Using PET-OMat-S in UPET, runs on TiSeS (single layer) are made at several values of biaxial strain in its plane until the maximum zone-centre phonon frequency without LO shift comes to 332 cm⁻¹, within 1 cm⁻¹. The accessible settings are limited to 0, +1, +2 and +3 %, and the answer is therefore confined to these values.

A first calculation was made at 0 %. It gave 361 cm⁻¹. Because the first run was made at the extreme setting and its result was too high, the search can proceed in one direction only. The run at +2 % followed and gave 341 cm⁻¹. The last two results, joined by a straight line, indicate roughly +2.9 %. At +3 %, the closest setting, the result was 332 cm⁻¹. This result falls within the accepted tolerance around the target of 332 cm⁻¹. No further setting was tested.